For ZnHg2SeS2 (P3m1), the thickness of a film with (11-20) faces is varied until the electron affinity reaches 4.67 eV within 0.03 eV. All runs use PBE in the unnamed code. The set of permitted settings is limited to 4.2, 6.2, 8.3 and 10.4 Å.

The first run, at 4.2 Å, gives 4.19 eV. Only settings on one side of the first run remain, since that run sat at the end of the range and fell below the target. Running 8.3 Å gives 4.67 eV. This is within the tolerance of the target, and the search ends after two runs.